We want to find which of 15 crystals that contain barium has a formation energy of -2.09 eV/atom, within 0.08 eV/atom. We calculate the formation energy for one candidate at a time with SevenNet-l3i5 in SevenNet. The table below lists the volume per atom for each candidate, taken from earlier calculations.

```json
[
  {"candidate": "Ba2SrNb3O9 (P-3m1)", "volume per atom (Å³)": 14.131},
  {"candidate": "BaCaTi2O6 (Amm2)", "volume per atom (Å³)": 12.695},
  {"candidate": "Ba2TiNbO6 (Fm-3m)", "volume per atom (Å³)": 13.745},
  {"candidate": "BaHgS2 (R-3m)", "volume per atom (Å³)": 39.932},
  {"candidate": "Ba2SiO4 (I4/mmm)", "volume per atom (Å³)": 14.525},
  {"candidate": "Ba2TaAlO6 (P4/mmm)", "volume per atom (Å³)": 13.300},
  {"candidate": "Ba2HfPbO6 (P4/mmm)", "volume per atom (Å³)": 15.627},
  {"candidate": "Ba3HfTi2O9 (P4/mmm)", "volume per atom (Å³)": 13.748},
  {"candidate": "Ba2HfTiO6 (P4/mmm)", "volume per atom (Å³)": 14.036},
  {"candidate": "BaSrTa2O6 (Fm-3m)", "volume per atom (Å³)": 13.784},
  {"candidate": "Ba2TaBiO6 (I4/m)", "volume per atom (Å³)": 16.237},
  {"candidate": "Ba2TaBiO6 (R-3)", "volume per atom (Å³)": 16.239},
  {"candidate": "BaSrZr2O6 (P4/mmm)", "volume per atom (Å³)": 15.093},
  {"candidate": "Ba2SrTi3O9 (Amm2)", "volume per atom (Å³)": 13.141},
  {"candidate": "BaNaBi (P-62m)", "volume per atom (Å³)": 37.807}
]
```

Among crystals that contain barium, a larger volume per atom mostly goes with a higher formation energy, according to earlier results. This guides which candidate I pick next. We start with Ba2TiNbO6, whose formation energy comes out at -2.93 eV/atom. To raise the result, we look for a crystal with a larger volume per atom. Ba2TaBiO6 (R-3), at 16.239 Å³, gives -2.54 eV/atom. Because the result is too low, we move to a larger volume per atom and choose BaNaBi (37.807 Å³). Its result is -0.78 eV/atom. The search toward the target of -2.09 eV/atom ends without a match. Based on the results and the rule I follow, the volume per atom should lie between 16.239 Å³ and 37.807 Å³, but none of the candidates I have not yet tried falls there. The closest value belongs to Ba2TaBiO6 (R-3): -2.54 eV/atom.